Screening of crystals of space group P3m1 that contain carbon for band gap

Which of 8 crystals of space group P3m1 that contain carbon has a band gap of 1.68 eV, within 0.07 eV? The band gap is calculated for one candidate at a time with PBE in Elk. Structural relaxation preceded the calculations and was done with PBEsol. For each candidate the mean atomic mass is known beforehand:

\begin{tabular}{lr}
\hline
candidate & mean atomic mass (u) \\
\hline
Si3GeC4 & 26 \\
ZrSiC2 & 36 \\
NbWCN & 76 \\
RuWC2 & 77 \\
SiC & 20 \\
SnGeSiC & 58 \\
SiSnC2 & 43 \\
HfNbCN & 74 \\
\hline
\end{tabular}

Candidates are selected according to a trend among crystals of space group P3m1 that contain carbon: earlier results show that a higher mean atomic mass mostly goes with a smaller band gap.

The first calculation, of RuWC2, yields 0.00 eV. Since the value is too low, ZrSiC2 follows, with its lower mean atomic mass of 36 u. The result is 0.74 eV. Too low, so the search turns to a lower mean atomic mass, choosing SiC (20 u), which gives 1.75 eV. The search ends here, as this crystal fulfils the requirement.